A search among crystals of space group Im-3m for a given volume per atom

This search looks among 11 crystals of space group Im-3m for one with a volume per atom of 21.17 Å³, within 0.60 Å³. Candidates are calculated one by one with PBE in VASP. The candidates and their known mean atomic masses are listed below.

```
candidate,mean atomic mass (u)
BiH4,42.6
Al4Ir,60.0
BaCd3Se4,98.8
In3As,104.8
SiO3,19.0
Cd4Te,115.4
AlAu3,154.5
Bi4O,170.4
YAs4,77.7
Li4Ru,25.8
Ca3H4,17.8
```

We choose candidates using a trend in earlier results for crystals of space group Im-3m. In these, the volume per atom is mostly larger when the mean atomic mass is higher.

First, SiO3 is calculated. The result is 8.51 Å³.

This is too low, so the next candidate has a higher mean atomic mass: Cd4Te, with 115.4 u. It gives 34.13 Å³.

By a linear estimate, the target needs a mean atomic mass of about 66.6 u. Among the remaining crystals, Al4Ir is closest at 60.0 u. Its result is 19.19 Å³.

A straight line through the last two results puts the target at a mean atomic mass of about 67.3 u. Of the candidates left, YAs4 comes nearest, with 77.7 u. It gives 26.44 Å³.

The search is complete, and it found nothing. Following the search rule, the wanted crystal should have a mean atomic mass from 60.0 u to 77.7 u. Not one of the untried candidates lies in this span. Over four runs, the closest value was 19.19 Å³, for Al4Ir.